At which biaxial strain in the (001) plane does the density of Al2In2BAs5 (Cm) come to 4.954 g/cm³, to within 0.008 g/cm³? This is answered here by PET-OMat-S+D3(BJ) calculations using UPET. The available settings are restricted to -3, -2, -1 and 0 %.

The first run, at 0 %, gives 4.897 g/cm³. So far the value is too low. It is known that stretching a crystal usually lowers its density, and the search is therefore moved to −2 %, where 5.007 g/cm³ results. On a straight line through the last two results the target lies near −1.0 %. This is approximated by −1 %, which gives 4.951 g/cm³. Agreement with the target within the tolerance is reached, and the search is closed, three runs having been made.

The calculations referred to above are collected in the table that follows, listed in sequence.

| strain (%) | density (g/cm³) |
|---|---|
| 0 | 4.897 |
| −2 | 5.007 |
| −1 | 4.951 |